Using HSE06@PBE in GPAW, we search 12 films with (11-20) faces for one with an ionisation energy of 8.01 eV, allowing a deviation of 0.10 eV. Candidates are calculated one at a time. The structures used here come from an earlier relaxation with LDA, not with the method of the present calculations.

From earlier calculations, the candidates have the following values of band gap.

```
candidate         crystal structure                    film  band gap (eV)
LiZnSb(11-20)                P6_3mc                   6.5 Å            0.7
ZnCdSe2(11-20)                 P3m1                   4.1 Å            3.4
ZnSiN2(11-20)                   R3m                   4.5 Å            2.4
AlGaInAs3(11-20)                  –  8 Å, As at the surface            1.7
Ga3AsP2(11-20)                 P3m1                   3.9 Å            2.4
MgSiO3(11-20)                   R-3                   7.1 Å            5.4
SnPbTe2(11-20)                 R-3m                   8.9 Å            0.9
YAgSe2(11-20)                  P3m1                   8.3 Å            2.7
Li2NbBiO6(11-20)                R-3                   5.1 Å            2.8
MgZnO2(11-20)                  R-3m                   4.5 Å            2.0
Li2ZrMoO6(11-20)                R-3                   5.1 Å            5.3
MgHgS2(11-20)                   R3m                   6.1 Å            2.8
```

For films with (11-20) faces, a larger band gap has mostly gone together with a higher ionisation energy in earlier results, and this helps us decide which candidate to try.

First, we calculate YAgSe2(11-20). The result is 5.77 eV.

That is too low. Moving to a larger band gap, we take MgSiO3(11-20), whose band gap is 5.4 eV. Its result is 7.99 eV.

This crystal is the one we were looking for, so the search ends after two runs.